Our task is to find the strain along [1-100] under uniaxial stress at which ZrMoN2 (P-3m1) has a density of 7.909 g/cm³, within 0.009 g/cm³. Calculations with PBE, run in VASP, will answer it. We can carry out runs at -2, -1, 0, +1 and +2 % and at no other settings.

We begin at 0 % and obtain 7.989 g/cm³.
So far the value is too high. Physics gives a clear hint here: stretching a crystal usually lowers its density. Following that hint, we move to +1 % and obtain 7.947 g/cm³.
A straight line through the last two runs reaches the target at about +1.9 %. The nearest setting available is +2 %, which gives 7.903 g/cm³.
This meets the tolerance, and no further runs are needed.